# Sc2Sb2Te3Se3 (Pm): pressure needed for a given lattice parameter c

Target: a lattice parameter c of 10.0061 Å (within 0.0200 Å) for Sc2Sb2Te3Se3 (Pm). The pressure is varied and each setting is calculated with HSE06+D3 in VASP. The entries for this crystal cover 0, 1, 2 and 4 GPa and no other settings.

First run: 1 GPa, giving 10.0617 Å. So far the value is too high. It is known that pressure usually shortens the lattice parameters. Accordingly 4 GPa is tried next and yields 9.7835 Å. By linear estimate from the last two runs, the target lies near 1.6 GPa. The run at 2 GPa, the closest setting available, gives 9.9435 Å. Settings 1 GPa and 2 GPa are adjacent and their results enclose the target of 10.0061 Å. Neither lies within the tolerance, so the search ends without a match. The nearest result is 10.0617 Å, from 1 GPa. Interpolating linearly gives about 1.5 GPa.